The runs below seek the biaxial strain in the (0001) plane at which MnGa3Co3Pb (R3) has a maximum atomic spin moment of 2.994 μB, within 0.004 μB. All of them were carried out with PBEsol in GPAW. Runs can be carried out at -2, -1, 0, +1 and +2 % and at no other settings.

The search begins at 0 %, where the result is 3.013 μB.

The result is too high, but one run cannot show which way the setting should change, so the next calculation is done at −1 %. It gives 2.995 μB. The result falls within the tolerance around the target 2.994 μB, which ended the search after two runs.